For MgGa2GeN4 (I-4), the biaxial strain in the (001) plane is changed until the minimum direct gap comes to 3.50 eV, within 0.01 eV. Method: GLLB-SC. Program: GPAW. The calculations use structures relaxed beforehand with PBEsol. Runs are available only at -0.75, 0, +0.75 and +1.5 %.

At 0 %, the first run gives 3.45 eV. That is too low. One run does not show which way to go. A second run is made at +0.75 %. It gives 3.40 eV. A straight line through the two latest runs meets the target at about -0.75 %. At -0.75 %, the nearest setting, the run gives 3.50 eV. This is within the tolerance. The search ends.